For Mg2Si (antifluorite), the pressure is varied until the Debye temperature equals 614 K within 2 K. Each run is a PBEsol calculation in VASP 6.6.1. The set of permitted settings is 0, 2, 4 and 6 GPa. Runs outside this set are not possible.

The first run, at 0 GPa, gives 573 K. First run at an extreme setting: value too low. Remaining settings are all on one side. Next run: 4 GPa, result 603 K. From a straight line through the two latest results, the target falls at roughly 5.5 GPa. The closest available setting is 6 GPa. It yields 615 K. The target of 614 K is met within tolerance, and the search stops here.